The question here is at which biaxial strain in the (111) plane the density of BeSe (zinc blende) reaches 4.33 g/cm³, within 0.01 g/cm³. I answered it with PBEsol calculations in Quantum ESPRESSO. I could run the calculations only at the following settings: -3, -2, -1 and 0 %.

I began at -3 %, which gave 4.54 g/cm³. The last result was too high, and because stretching a crystal usually lowers its density, the following run used -2 %. It returned 4.47 g/cm³. According to a linear estimate, the target lies at about 0.0 %. The run at 0 %, as close to this as the settings allow, gave 4.33 g/cm³. Since this value lies within the tolerance, no further runs were needed, and the search took three runs in total.